Goal: find the pressure at which SnPbO3 (cubic perovskite) has a density of 9.397 g/cm³, within 0.020 g/cm³. We use PBEsol calculations in GPAW. Values are available at 0, 2, 4 and 8 GPa. Other settings have no entries.

Run 1 is at 0 GPa. The result is 9.234 g/cm³. The last value was too low. It is known that pressure raises the density. The next run therefore uses 4 GPa, and the result is 9.448 g/cm³. Since the target lies between the runs at 0 GPa and 4 GPa, we try 2 GPa. The result is 9.343 g/cm³. The results for 2 GPa and 4 GPa lie on either side of 9.397 g/cm³. No setting lies between them. Neither result is within the tolerance. The best one is 4 GPa, which gives 9.448 g/cm³. A straight line gives about 3.0 GPa for the target.

Below is the full list of runs, in the order they were made.

| pressure (GPa) | density (g/cm³) |
|---|---|
| 0 | 9.234 |
| 4 | 9.448 |
| 2 | 9.343 |